**Target band gap among crystals that contain calcium**

Which of 11 crystals that contain calcium has a band gap of 0.697 eV, within 0.080 eV? The band gap is calculated with r2SCAN in VASP, one candidate at a time.

Values of mean nearest-neighbour distance for the candidates, taken from earlier calculations:

```
candidate	structure	mean nearest-neighbour distance (Å)
Ca3Al	Fm-3m	3.44
CaZn3O4	Pmm2	2.01
CaMgTe4	P2_1/c	2.87
Ca2TiSnO6	R3	2.04
Ca2NiWO6	I4/m	2.03
Ca2LiGe	F-43m	3.14
CaAl2	P6/mmm	2.85
Ca2Mg4Bi3P	P3m1	2.87
Ca2NbO4	I4/mmm	2.06
Ca2AgSb	Heusler	3.26
Ca2AuN	R3m	2.60
```

Among crystals that contain calcium, those with a larger mean nearest-neighbour distance have mostly had a smaller band gap in earlier results, and the choice of candidates follows this.

1. The search starts with Ca2NiWO6, whose band gap comes out as 1.879 eV.
2. The result is too high, so CaAl2 follows, with a larger mean nearest-neighbour distance of 2.85 Å. It yields 0.000 eV.
3. A straight line through the last two results puts the target at a mean nearest-neighbour distance of about 2.55 Å. Of those left, Ca2AuN comes nearest (2.60 Å) and gives 0.903 eV.

Mean nearest-neighbour distance of the wanted crystal, as inferred from the results and the search rule: between 2.60 Å and 2.85 Å. No untried candidate lies in this range, so the search stops here. The closest value, 0.903 eV, belongs to Ca2AuN.